**In search of the right biaxial strain in the (001) plane: the mean nearest-neighbour distance of BaBiO3 (C2/m)**

At which biaxial strain in the (001) plane does the mean nearest-neighbour distance of BaBiO3 (C2/m) reach 2.2514 Å, within 0.0010 Å? Calculations with PBEsol in VASP 6.6.1 are used to answer this question. Within this study, a crystal can be computed at -1.5, 0, +1.5 and +3 % only.

At +1.5 %, the starting point, the calculation returns 2.2645 Å. It is well established that stretching a crystal usually moves its atoms apart. As the current result was too high, the setting 0 % was the sensible next choice, and it returned 2.2576 Å.

A straight line through the last two runs reaches the target at about -1.3 %. The nearest available setting is -1.5 %, which gives 2.2513 Å. That is close enough to the target of 2.2514 Å, so the search stops after three runs.